The aim here is to find the pressure at which the volume per atom of HfMoN2 (P-6m2) equals 10.978 Å³ to within 0.020 Å³. The calculations use PET-OMat-S as implemented in UPET. Calculations are available only at 0, 4, 8 and 12 GPa.

At 8 GPa, the starting point, the value is 10.827 Å³. So far the value is too low. It is known that pressure lowers the volume per atom. The next run accordingly used 0 GPa and obtained 11.129 Å³.

A straight line through the previous two results crosses the target at about 4.0 GPa. Taking the nearest available setting, 4 GPa, yields 10.975 Å³. This satisfies the tolerance around the target 10.978 Å³, and the search concludes after three runs.

For reference, the runs described above are listed below in the sequence in which they were made.

```
pressure (GPa)  volume per atom (Å³)
8                             10.827
0                             11.129
4                             10.975
```